**Target minimum direct gap among crystals that contain nitrogen**

Sought is a crystal among 13 crystals that contain nitrogen whose minimum direct gap is 5.5 eV (within 0.2 eV). Candidates are calculated one after the other with PBE+D3(BJ), using SIESTA.

The mean nearest-neighbour distance of each candidate, known from earlier calculations, is listed in the table below.

```json
[
  {"candidate": "AlGa2P2N", "structure": "Imm2", "mean nearest-neighbour distance (Å)": 2.175},
  {"candidate": "MgSiN2", "structure": "R3m", "mean nearest-neighbour distance (Å)": 1.792},
  {"candidate": "ZnSiN2", "structure": "Pna2_1", "mean nearest-neighbour distance (Å)": 1.817},
  {"candidate": "Si3N4", "structure": "P6_3/m", "mean nearest-neighbour distance (Å)": 1.740},
  {"candidate": "In2BrN", "structure": "R3m", "mean nearest-neighbour distance (Å)": 2.561},
  {"candidate": "ZnSiN2", "structure": "R-3m", "mean nearest-neighbour distance (Å)": 1.992},
  {"candidate": "LiAlSi2N4", "structure": "I-4", "mean nearest-neighbour distance (Å)": 1.802},
  {"candidate": "BaLi4N2", "structure": "I4_1/amd", "mean nearest-neighbour distance (Å)": 2.095},
  {"candidate": "MgGeN2", "structure": "Pna2_1", "mean nearest-neighbour distance (Å)": 1.932},
  {"candidate": "Si2N2O", "structure": "Cmc2_1", "mean nearest-neighbour distance (Å)": 1.683},
  {"candidate": "AlGa3In2N6", "structure": "P3m1", "mean nearest-neighbour distance (Å)": 1.974},
  {"candidate": "GaAlN2", "structure": "R3m", "mean nearest-neighbour distance (Å)": 1.909},
  {"candidate": "MgSiN2", "structure": "P3m1", "mean nearest-neighbour distance (Å)": 1.793}
]
```

For crystals that contain nitrogen, earlier results indicate that the minimum direct gap is mostly smaller when the mean nearest-neighbour distance is larger. This trend was applied when selecting candidates.

For BaLi4N2, the first candidate, a minimum direct gap of 1.1 eV is calculated.

Since the value is too low, a smaller mean nearest-neighbour distance is looked for. Si2N2O (1.683 Å) is chosen and gives 5.4 eV.

5.4 eV is calculated for Si2N2O, so the target is met.